Adjustment of biaxial strain in the (0001) plane to set the in-plane stress of Ga2In2Se3S (P3m1)

Target: in-plane stress of Ga2In2Se3S (P3m1) equal to -1.05 GPa ± 0.20 GPa, varying the biaxial strain in the (0001) plane. Method: PBE+D3(BJ), run in VASP. Calculations are available only at the following settings: -2, -1, +1 and +2 %.

A first calculation at +1 % returns 0.88 GPa. The current result is too high, and more stretching needs more tensile stress. The search therefore moves to -2 %. Result: -1.99 GPa. A straight line through the two most recent runs puts the target at roughly -1.0 %. The next run uses -1 %, the closest possible setting, and yields -0.96 GPa. With this result the target of -1.05 GPa is reached within the tolerance, and the search stops.